For Ga3In2As5 (C2), the share of As replaced by N is sought that brings the maximum zone-centre vibration frequency to 583.9 cm⁻¹, within 4.0 cm⁻¹, using PBEsol calculations in the unnamed code. Only the settings 0, 40, 60, 80 and 100 % can be computed.

Starting at 100 %, the value is 635.6 cm⁻¹.

The opening run, at an extreme setting, gave too high a value. That leaves settings on a single side. Next is 80 %, with a result of 591.6 cm⁻¹.

Right direction, not far enough. The run at 60 % gives 570.5 cm⁻¹.

No setting meets the tolerance. The results for 60 % and 80 % bracket the target of 583.9 cm⁻¹, but neither lies within tolerance. The closest is 80 %, at 591.6 cm⁻¹. A straight line between the two results reaches 583.9 cm⁻¹ at about 73 %.